### ZnHgTeSe (P3m1): the thickness of a film with (11-20) faces needed for a target ionisation energy

For ZnHgTeSe (P3m1), the thickness of a film with (11-20) faces is sought that brings the ionisation energy to 5.92 eV, within 0.01 eV, using HSE03 calculations in VASP 6.6.1. The crystal structures were relaxed beforehand with r2SCAN. Only the settings 6.5, 8.6, 10.8 and 12.9 Å can be computed.

At 10.8 Å, the first run yields 5.73 eV.

Below the target, and with one run the way to go is unclear. The run at 6.5 Å gives 5.93 eV. That result meets the target of 5.92 eV within the tolerance. The search stops after two runs.